**Maximum zone-centre phonon frequency without LO shift among crystals of space group Cm**

Exercise: which of 12 crystals of space group Cm has a maximum zone-centre phonon frequency without LO shift of 747.1 cm⁻¹, within 20.0 cm⁻¹? The maximum zone-centre phonon frequency without LO shift is calculated one candidate at a time with SevenNet-l3i5 in SevenNet.

For each candidate, the mean nearest-neighbour distance from earlier calculations is:

| candidate | mean nearest-neighbour distance (Å) |
|---|---|
| Cd4TeSeS2 | 2.628 |
| Sc3Zn2GaO8 | 1.999 |
| MgZn4CdO6 | 2.012 |
| Ga5AsP4 | 2.388 |
| ScIn3O6 | 2.094 |
| ZrHfPb2O6 | 2.127 |
| Al2In3As3P2 | 2.478 |
| Al3Ga2InP6 | 2.390 |
| AlInO3 | 1.906 |
| Ga2In3Sb3As2 | 2.650 |
| YScGaN3 | 2.063 |
| Si4Ge3SnC2 | 2.072 |

In earlier results for crystals of space group Cm, crystals with a larger mean nearest-neighbour distance mostly have a lower maximum zone-centre phonon frequency without LO shift. This rule, which applies to crystals of space group Cm, directs the search.

The first run concerns Ga2In3Sb3As2 and gives 206.9 cm⁻¹. The result falls short of the target. We therefore choose Sc3Zn2GaO8, whose mean nearest-neighbour distance is smaller (1.999 Å), and obtain 677.3 cm⁻¹. The result is below target, so a smaller mean nearest-neighbour distance is called for. AlInO3 has 1.906 Å and comes out at 755.1 cm⁻¹. The search therefore ends with this crystal.